The study seeks the share of Ga replaced by Al at which MgGa4CdO8 (F-43m) has a shear modulus of 65.2 GPa, within 0.5 GPa. We run MACE-MPA-0+D3(BJ) in MACE to find it. Runs are available at 25, 50, 75 and 100 % and at no other setting.

Our first run uses 50 % and returns 68.4 GPa. Too high so far. Lacking a direction from a single run, we calculate at 25 % and obtain 65.3 GPa. With this the search reaches 65.2 GPa within the tolerance and stops.